### Finding the biaxial strain in the (11-20) plane at which Si3GeSnC3 (P3m1) reaches a target volume per atom

At what biaxial strain in the (11-20) plane is the volume per atom of Si3GeSnC3 (P3m1) 14.8 Å³, to within 0.1 Å³? We find out with PBE calculations in GPAW. Runs are possible only at -1.2, 0, +1.2 and +2.4 %.

We start at 0 % and get 14.3 Å³. With the value too low, the search turns to +1.2 %, because stretching a crystal usually gives it more volume. The run gives 14.6 Å³. The last two runs, joined by a straight line, point to about +2.0 %. The next run, at +2.4 %, the nearest available setting, gives 14.8 Å³. This lies within the tolerance, so the search ends after three runs.